We look for the pressure that gives Ni2Ge (P6_3/mmc) a lattice parameter c of 4.956 Å, within 0.003 Å. Each run is a PBEsol calculation in VASP. Runs were possible at a fixed set of settings only. These were 0, 1.5, 3, 4.5 and 6 GPa.

We start at 3 GPa. The result is 4.983 Å. The current value is too high. Here the physics helps, since pressure usually shortens the lattice parameters. The next setting is therefore 6 GPa. It gives 4.955 Å. That is within the tolerance, and the search ends. The runs suggest, by interpolation, that 4.956 Å itself is reached at about 5.89 GPa.